The aim is to find the biaxial strain in the (0001) plane at which the density of Mg2Zn3O5 (R3m) reaches 4.414 g/cm³, within 0.006 g/cm³. This is determined by calculations with PBEsol in VASP 6.6.1. Calculations are available only at the following settings: 0, +0.8, +1.6 and +2.4 %.

A first calculation is carried out at +0.8 %. It gives 4.499 g/cm³. At this stage the result is too high. It is known that stretching a crystal usually lowers its density. The search therefore moves to +1.6 %, where the calculated value is 4.456 g/cm³. A linear estimate based on the last two results places the target near +2.38 %. The run is made at the closest available setting, +2.4 %, and yields 4.414 g/cm³. As this lies within the tolerance, the search terminates here.